A target electron affinity among films that contain sodium

There are 11 films that contain sodium to choose from, and the target is an electron affinity of 2.8 eV, within 0.2 eV. Each candidate gets its own r2SCAN calculation in VASP.

Earlier calculations already give the band gap of each candidate, as the table shows.

| candidate | crystal structure | film | band gap (eV) |
|---|---|---|---|
| NaSbO2(001) | C2/c | 10.9 Å | 2.0 |
| Na3BrCl2(110) | I4/mmm | 8.6 Å | 5.6 |
| NaLaO2(11-20) | R-3m | 7.2 Å | 2.9 |
| NaZnSb(100) | P4/nmm | 6.6 Å | 0.3 |
| NaHO(010) | P2_1/m | 6.8 Å | 3.3 |
| Na2AgCl3(001) | – | 8 Å, Na at the surface | 2.6 |
| Na4SeS(101) | P4/mmm | 7.7 Å | 2.8 |
| Rb2NaCoF6(110) | Fm-3m | 6.1 Å | 1.0 |
| Na3Sb(110) | Fm-3m | 10.7 Å | 0.7 |
| NaMoF6(001) | Fm-3m | 4.2 Å | 0.7 |
| NaBiO3(11-20) | R-3 | 8.4 Å | 1.3 |

Previous results offer a hint for films that contain sodium: where the band gap is larger, the electron affinity is mostly smaller.

A calculation for NaHO(010) opens the search and yields 1.1 eV.

To bring the value up, a crystal with a smaller band gap is chosen: NaSbO2(001), at 2.0 eV. It gives 2.9 eV.

That matches the target of 2.8 eV, so this crystal is the one sought.